At which biaxial strain in the (001) plane does the net spin moment per atom of CoAs (Pnma) reach 0.05 μB, within 0.01 μB? I answered this with PBE calculations in GPAW. The only settings available for runs are -3, -1.5, 0, +1.5 and +3 %.

At -1.5 % the result is 0.14 μB.

That is too high, and one run does not show which way to go, so I tried +1.5 %. It gives 0.10 μB.

Right direction, not far enough yet. Next is +3 %, giving 0.05 μB.

The target of 0.05 μB is met within the tolerance, and the search stops.